**Selecting a crystal from the crystals of space group P3m1 by its minimum direct gap**

We sought which of 10 crystals of space group P3m1 has a minimum direct gap of 0.572 eV, within 0.080 eV, calculating the minimum direct gap one candidate at a time with LDA in FLEUR. All calculations were carried out on structures that had been relaxed beforehand using PBEsol.

The previously known mean atomic masses of the candidates are collected in the following table.

```
candidate  mean atomic mass (u)
CaZn2O3                    36.5
B2PN                       16.7
CaGaSnH                    57.4
Si2SnC3                    35.2
SrGaSnH                    69.3
NaLi5Bi2                   59.5
ScAlBN3                    20.8
BaGaSnH                    81.7
Ga3AsP2                    57.7
LuAlO3                     50.0
```

Since earlier results for crystals of space group P3m1 show that a higher mean atomic mass mostly goes with a smaller minimum direct gap, the candidates are chosen with this in mind.

Calculated first, CaGaSnH has a minimum direct gap of 0.817 eV. As the result is too high, NaLi5Bi2 was taken next because of its higher mean atomic mass, 59.5 u, and it gives 0.535 eV. This crystal is therefore the one that was looked for, and the search ends after two runs.